# Tuning the mean nearest-neighbour distance of Si (P6_3/mmc) by biaxial strain in the (10-10) plane

I want to know at what biaxial strain in the (10-10) plane the mean nearest-neighbour distance of Si (P6_3/mmc) comes to 2.3492 Å, within 0.0006 Å, and I determine this from PET-OMAD-S calculations run in UPET. For this check, calculations are possible at -1, -0.5, 0, +0.5 and +1 % only, and I cannot add intermediate settings.

My first setting was −0.5 %, which gives 2.3417 Å. It is known that stretching a crystal usually moves its atoms apart. The value I have is too low, so I stepped to 0 % on the appropriate side and obtained 2.3476 Å. The direction was right, but the step was too short. The next run is at +0.5 %, with 2.3492 Å. The result is within tolerance of the target, so no further runs are needed. Total: three runs.